The question addressed here is which strain along [001] under uniaxial stress brings the Fermi velocity of VNiCu (Imm2) to 3.427 ×10⁵ m/s, to within 0.020 ×10⁵ m/s, and it is answered by a series of PBEsol calculations with VASP. The setup permits computations at -3, -1.5, 0, +1.5 and +3 %, and no further settings are included in the series.

A first calculation at 0 % gives a value of 3.518 ×10⁵ m/s. The result lies above the target. One run alone does not reveal the direction in which to move, so we try +3 % next and obtain 3.344 ×10⁵ m/s.

The linear estimate from the last two runs places the target at roughly +1.6 %, so the next run is made at +1.5 %, the nearest setting available. It gives 3.423 ×10⁵ m/s. Since this falls inside the tolerance, the search ends, after three runs in total.